The target is a formation energy of -0.894 eV/atom, within 0.020 eV/atom, among 15 crystals that contain molybdenum. Each candidate is calculated in turn with r2SCAN+D3(BJ), using VASP 6.6.1.

Known values of the mean nearest-neighbour distance from earlier calculations are collected for all candidates here.

```
candidate   structure  mean nearest-neighbour distance (Å)
NbMo3S8         P-6m2                               2.4175
Ta2VMoS8         Pmm2                               2.4130
ZrMo3S8          Imm2                               2.4253
MoO2         fluorite                               2.1298
TaWMo2S8           Cm                               2.4050
TaWMo2S8         Imm2                               2.4110
TaMoS4          P-3m1                               2.4336
NbMo3S8          Imm2                               2.4098
Mo4Te6SeS          Pm                               2.6269
Nb2MoSnSe8       Pmm2                               2.5869
TaMo3S8          Pmm2                               2.4115
W2Mo2Se3S5         Cm                               2.4295
Mo4Te2SeS5         Cm                               2.4613
WMo3Se4S4          Cm                               2.4400
WMoTeSe2S          Pm                               2.4984
```

Within crystals that contain molybdenum, earlier results link a larger mean nearest-neighbour distance to a higher formation energy in most cases, which guides the choice of candidates.

TaMoS4 comes first. Its formation energy is -1.140 eV/atom.

The value is below the target. A candidate with a larger mean nearest-neighbour distance, WMoTeSe2S at 2.4984 Å, gives -0.627 eV/atom.

From a linear estimate the target lies near a mean nearest-neighbour distance of 2.4647 Å. Among the candidates left, Mo4Te2SeS5 at 2.4613 Å is closest. It returns -0.808 eV/atom.

Joining the two latest results by a straight line points to a mean nearest-neighbour distance of roughly 2.4437 Å. WMo3Se4S4, with 2.4400 Å, is nearest among those left and yields -0.878 eV/atom.

With this result, the crystal sought has been found, and the search stops after four runs.